At which pressure does the mean nearest-neighbour distance of CaCN2 (R-3m) reach 1.5263 Å, within 0.0010 Å? Calculations with PET-OMat-S in UPET 0.3.1 answer this. Calculations can be run only at the settings 0, 2, 4, 6 and 8 GPa, so the answer has to be taken from among these values.

A first run is made at 4 GPa. It gives 1.5331 Å. It is known that pressure usually brings the atoms closer together. As the value obtained so far is too high, the search moves to 6 GPa, and the result there is 1.5265 Å. This meets the target of 1.5263 Å within the tolerance, and no further runs are needed.